Finding a crystal with a target maximum instantaneous d-shell moment among crystals that contain iron

The task is to find, among 11 crystals that contain iron, a crystal with a maximum instantaneous d-shell moment of 3.1 μB within 0.1 μB. We calculate one candidate after another with PBEsol+DMFT, using w2dynamics 1.1.5 on the bands of Quantum ESPRESSO 7.5. The crystal structures come from an earlier relaxation with PBEsol. The DMFT results are for the paramagnetic state at 600 K.

Earlier calculations supply the maximum lasting d-shell moment for all candidates, and I list them here.

```
candidate   structure  max. lasting moment of a d shell (μB)
FeCo2Pt        P4/mmm                                    2.3
FeCN2           P-6m2                                    3.7
FeNiSb          P-62m                                    1.8
FeSn           P6/mmm                                    1.4
GaFe2AgTe4         C2                                    2.7
FeRu2Sn3         Imma                                    2.5
AlFe2Sn       Heusler                                    0.4
FeRh2Te4          P-1                                    1.2
FeCu3Se2S2       Cmm2                                    2.2
Cr5Fe            Cmmm                                    1.1
Fe6NiGe        P4/mmm                                    2.1
```

The choice follows a trend from earlier results. In crystals that contain iron, the maximum instantaneous d-shell moment is mostly larger when the maximum lasting d-shell moment is larger. Our first calculation treats FeNiSb and gives a maximum instantaneous d-shell moment of 2.3 μB. This is below the target, so we pick a crystal with a larger maximum lasting d-shell moment next: GaFe2AgTe4, with a maximum lasting d-shell moment of 2.7 μB. It gives 2.9 μB. Because the result is too low, we move to a larger maximum lasting d-shell moment and choose FeCN2 (3.7 μB). Its result is 3.7 μB. The search toward the target of 3.1 μB ends without a match. Based on the results and the rule I follow, the maximum lasting d-shell moment should lie between 2.7 μB and 3.7 μB, but none of the candidates I have not yet tried falls there. The closest value belongs to GaFe2AgTe4: 2.9 μB.